### Adjusting the biaxial strain in the (0001) plane to obtain a chosen maximum zone-centre phonon frequency without LO shift for MgZnO2 (P3m1)

At which biaxial strain in the (0001) plane does the maximum zone-centre phonon frequency without LO shift of MgZnO2 (P3m1) come to 503.8 cm⁻¹, within 2.0 cm⁻¹? This question is answered here with PBE calculations in VASP. Only the settings -1.5, 0, +1.5 and +3 % were available for the runs.

Starting at 0 %, the calculation returns 515.9 cm⁻¹. This value is higher than the target, and to find out which way to go a second run was made at +1.5 %, which gives 504.3 cm⁻¹. This meets the target of 503.8 cm⁻¹ within the tolerance, which brought the search to an end.